We search for the strain along [0001] under uniaxial stress that gives Ga3AlAs4 (P3m1) a volume per atom of 22.837 Å³ within 0.020 Å³. The volume per atom is calculated with MACE-MPA-0+D3(BJ) in MACE 0.3.16. Only the settings -1.5, -0.75, 0, +0.75 and +1.5 % are available for calculation.

The search starts at 0 %, which gives 22.937 Å³. The last result was too high. The relevant physical fact is that stretching a crystal usually gives it more volume. Accordingly, −1.5 % was chosen next. This run gave 22.756 Å³. The last two runs, joined by a straight line, point to about −0.83 %. The closest available setting, −0.75 %, gives 22.846 Å³. This result matches the target of 22.837 Å³ within the tolerance. The search ends here, after three runs.